Calculations with r2SCAN in the unnamed code are made one candidate at a time to find which of 8 crystals of space group R-3 has a lattice parameter a of 4.8403 Å, within 0.0100 Å.

Each candidate is listed below with its mean atomic mass, which is already known.

| candidate | mean atomic mass (u) |
|---|---|
| CaCdC2O6 | 27.3 |
| CaZnC2O6 | 22.5 |
| ScVB2O6 | 21.4 |
| ScInB2O6 | 27.7 |
| CaMgC2O6 | 18.4 |
| ScGaB2O6 | 23.2 |
| Ba2LaRuO6 | 61.1 |
| LuScB2O6 | 33.8 |

In earlier results for crystals of space group R-3, the lattice parameter a is mostly larger when the mean atomic mass is higher. This relation is used to select the next candidate.

The search starts with CaZnC2O6, which gives 4.8120 Å. This is below the target, so the next candidate has a higher mean atomic mass: ScGaB2O6, with a mean atomic mass of 23.2 u. It gives 4.6587 Å. Against the rule of thumb, ScGaB2O6 moved the result away from the target. The mean atomic mass is therefore not the only factor, and the search goes on. With the result too low, the search turns to a higher mean atomic mass. ScInB2O6, with 27.7 u, gives 4.8034 Å. The result is too low. The next candidate, LuScB2O6, has a higher mean atomic mass (33.8 u) and gives 4.8384 Å. The search ends here, since this crystal meets the target within the tolerance.